At which biaxial strain in the (001) plane does the bulk modulus of YGaN2 (P-4m2) come to 147 GPa, within 1 GPa? This is answered with PBEsol in Quantum ESPRESSO. Runs are available only at -3, -2, -1 and 0 %.

A first run is made at -1 %. The result is 142 GPa. The value is too low. The direction is not yet known. A second run at -2 % gives 147 GPa. The search ends here. At -2 %, the value is 147 GPa, within the tolerance. It took two runs.